**Exercise: setting the volume per atom of WTeSe (P6_3mc) by changing the biaxial strain in the (0001) plane**

The goal is to find the biaxial strain in the (0001) plane that brings the volume per atom of WTeSe (P6_3mc) to 23.1 Å³, with a tolerance of 0.1 Å³. Each run is an r2SCAN+D3(BJ) calculation in the unnamed plane-wave code. Keep in mind that runs exist for -1.5, -0.75, 0, +0.75 and +1.5 % only.

At 0 %, the first calculation gives 22.8 Å³.

We move to +0.75 %, since the value so far is too low and stretching a crystal usually gives it more volume. This run gives 23.1 Å³.

That is close enough to the target of 23.1 Å³, and we stop after two runs.